**Which of the crystals that contain aluminium has the wanted Young's modulus**

There are 15 crystals that contain aluminium to choose from. We want one with a Young's modulus of 240.92 GPa, give or take 7.00 GPa. We calculate one candidate at a time with PBEsol in the unnamed code.

Earlier calculations give the formation energy for each candidate. They are listed in the table below.

| candidate | structure | formation energy (eV/atom) |
|---|---|---|
| TiAlNiCu | F-43m | -0.499 |
| Al2Ga4Sb3P3 | P3m1 | -0.175 |
| Nb3AlCu2 | P4/mmm | -0.065 |
| Al4PN3 | P-43m | -0.963 |
| AlB2Sb2As | P3m1 | 0.166 |
| Al3InO6 | R-3 | -2.607 |
| MgZnAl2Ga2O8 | Imm2 | -2.448 |
| AlGa3Bi2As2 | Cmm2 | -0.079 |
| Ti3Al3C5 | P6_3/mmc | -0.512 |
| Sc3AlO6 | R3 | -3.445 |
| Al6SbP5 | P3m1 | -0.453 |
| Ti4Al5Ag | P4/mmm | -0.362 |
| AlBP2 | P-4m2 | -0.251 |
| Zr2AlC | P6_3/mmc | -0.716 |
| Ti2Al5Mo | P4/mmm | -0.331 |

The choice was guided by earlier results for crystals that contain aluminium. In that group, those with a higher formation energy mostly have a lower Young's modulus. The search begins with Ti4Al5Ag. Its Young's modulus is 156.39 GPa. The value is too low, so the next crystal needs a lower formation energy. We try Al4PN3 (-0.963 eV/atom) and get 209.28 GPa. That value is too low. We move to a lower formation energy and take MgZnAl2Ga2O8, whose formation energy is -2.448 eV/atom. The result is 231.21 GPa. A straight line through the last two results puts the target at a formation energy of about -3.106 eV/atom. Of the crystals left, Sc3AlO6 comes closest, at -3.445 eV/atom. It gives 238.75 GPa. It meets the target within the tolerance. The search needed four runs to find this crystal.